The question here is at which biaxial strain in the (110) plane the density of C (diamond) comes to 3.44 g/cm³, to within 0.02 g/cm³. Calculations with PET-OMat-S+D3(BJ) in UPET are used to find it. Calculations can be run only at the settings -3, -1.5, 0, +1.5 and +3 %.

We start with 0 % and obtain 3.54 g/cm³. We know that stretching a crystal usually lowers its density. With the current value too high, this points to +1.5 % as the next setting, and the run there gives 3.44 g/cm³. The result is within the tolerance of the target value, so no further runs are needed. In total the search took two runs.